**The share of O replaced by S needed for a chosen mean nearest-neighbour distance in Al2CO (R3m)**

Target: a mean nearest-neighbour distance of 1.94 Å for Al2CO (R3m), with a tolerance of 0.01 Å. We vary the share of O replaced by S and calculate each case with MACE-MPA-0 in MACE. Only 0, 50, 75 and 100 % are possible settings for a run here.

We start at 100 % and get 2.04 Å.

The first run used an end of the available range and gave a value above the target. Only settings on one side remain, so 75 % is run next. It gives 1.99 Å.

Fit a straight line to the last two results and the target lands at roughly 50 %. At 50 %, the nearest setting, we get 1.96 Å.

Good direction, not there yet. Going further to 0 % gives 1.94 Å.

The result matches 1.94 Å within the tolerance, which ends the search after four runs.